At what biaxial strain in the (100) plane does MgCuP (Pnma) arrive at a mean nearest-neighbour distance of 2.4830 Å, give or take 0.0020 Å? The search below answers this with SevenNet-l3i5 calculations in SevenNet. Runs are available at -1, 0, +1 and +2 % and at no other settings.

The search begins at 0 %, where the result is 2.4723 Å. So far the result is too low. Physics offers a guide here: stretching a crystal usually moves its atoms apart. Following that hint, the next run uses +1 % and yields 2.4843 Å. With that, the target of 2.4830 Å is met within the tolerance, and two runs turned out to be enough.